### Screening crystals that contain zirconium by density

This search asks which of 12 crystals that contain zirconium has a density of 6.8 g/cm³ to within 0.1 g/cm³. Candidates are calculated one by one with SevenNet-l3i5, using SevenNet 0.13.0. We already know the mean atomic mass of all candidates. It is listed here.

| candidate | mean atomic mass (u) |
|---|---|
| BaSr2Zr3O9 (P-3m1) | 48.7 |
| ScZr2Hf2AlN2 (P3m1) | 79.9 |
| SrZrNi4Si4 (P4mm) | 52.6 |
| ZrHfSi2 (Pmc2_1) | 81.5 |
| ZrHf2TiO8 (P2) | 52.0 |
| ZrCr3N4 (R-3m) | 37.9 |
| ZrGeO4 (Pmn2_1) | 38.0 |
| Ba2CaZrHf2O9 (Amm2) | 60.5 |
| CaZrCuO4 (I4mm) | 37.0 |
| ZrMn2 (P6_3/mmc) | 67.0 |
| KScZr2O6 (P4/mmm) | 36.2 |
| ZrCuSiAs (P4/nmm) | 64.4 |

Among crystals that contain zirconium, a higher mean atomic mass has in earlier results mostly gone with a higher density, and we use this to pick the next candidate.

For BaSr2Zr3O9, the first candidate, the density is 5.4 g/cm³. We need a higher value, so we choose ZrMn2 with its higher mean atomic mass of 67.0 u. It gives 7.8 g/cm³. Linear estimation from the last two results points to a mean atomic mass of about 59.4 u. Next is Ba2CaZrHf2O9, closest at 60.5 u, giving 6.8 g/cm³. So this is the crystal that matches the target of 6.8 g/cm³, and the search ends.